Locating a crystal with a chosen minimum direct gap among crystals that contain sulfur

Aim of this experiment: find, among 11 crystals that contain sulfur, one with a minimum direct gap of 4.508 eV (tolerance 0.100 eV). Method: HISS in the unnamed code, one candidate after the other. Before these calculations, all structures were relaxed with r2SCAN.

We already know the mean atomic mass of all candidates, as listed here.

<table>
<tr><th>candidate</th><th>structure</th><th>mean atomic mass (u)</th></tr>
<tr><td>BaNa2SiS4</td><td>I-42m</td><td>42.5</td></tr>
<tr><td>BeHg2S3</td><td>Imm2</td><td>84.4</td></tr>
<tr><td>CdZnS2</td><td>P3m1</td><td>60.5</td></tr>
<tr><td>LiTaS3</td><td>R3c</td><td>56.8</td></tr>
<tr><td>ZnS</td><td>P3m1</td><td>48.7</td></tr>
<tr><td>CuSbS2</td><td>Pnma</td><td>62.4</td></tr>
<tr><td>MgS</td><td>P4_2/mnm</td><td>28.2</td></tr>
<tr><td>Li3PS4</td><td>I-42m</td><td>22.5</td></tr>
<tr><td>LiGaS2</td><td>I-42d</td><td>35.2</td></tr>
<tr><td>AlAgS2</td><td>P3m1</td><td>49.7</td></tr>
<tr><td>CuSiAsS</td><td>R3m</td><td>49.7</td></tr>
</table>

To guide the choice, we rely on a trend seen in earlier results for crystals that contain sulfur: where the mean atomic mass is higher, the minimum direct gap is mostly smaller.

1. The first calculation, for CuSiAsS, gives 1.739 eV.
2. That is too low, so a crystal with a lower mean atomic mass is next: Li3PS4, with a mean atomic mass of 22.5 u. It gives 4.568 eV.

Hence this crystal is the one we set out to find, and the search ends.